Which of 13 crystals that contain lead comes to a maximum zone-centre phonon frequency without LO shift of 699.59 cm⁻¹, within 20.00 cm⁻¹, is found by calculating the candidates one after another with MACE-MPA-0+D3(BJ) in MACE.

For each of the candidates, the bulk modulus is known from previous calculations:

```
candidate           bulk modulus (GPa)
Ba2TiPbO6 (Fm-3m)                136.2
GePbCO (P3m1)                    100.0
PbGeO3 (R32)                     134.5
Cd2PbI6 (R3m)                     14.6
Sr2TiPbO6 (Fm-3m)                143.3
Sr2HfPbO6 (P4/m)                 138.7
La2TiPbO6 (R-3)                  107.5
Pb4BiSb3O14 (R-3m)               130.5
Si2GePbO8 (C2)                    18.2
PbGeO3 (Cmcm)                    113.2
Si2PbN4 (Imma)                   231.2
ZnPb3O4 (P4mm)                    36.1
MnPbI2Cl2 (P2/m)                  17.8
```

Among crystals that contain lead, a higher bulk modulus has mostly gone together with a higher maximum zone-centre phonon frequency without LO shift in earlier results, and the search makes use of this.

First in line is PbGeO3 (R32), with a result of 648.57 cm⁻¹. This is too low, so the next candidate should have a higher bulk modulus: Sr2TiPbO6, with 143.3 GPa. It gives 774.19 cm⁻¹. The result is above the target. Turning to a crystal with a lower bulk modulus, we pick Ba2TiPbO6 (136.2 GPa) and get 713.35 cm⁻¹. With this, the target of 699.59 cm⁻¹ is met within the tolerance, and the search among the crystals is over.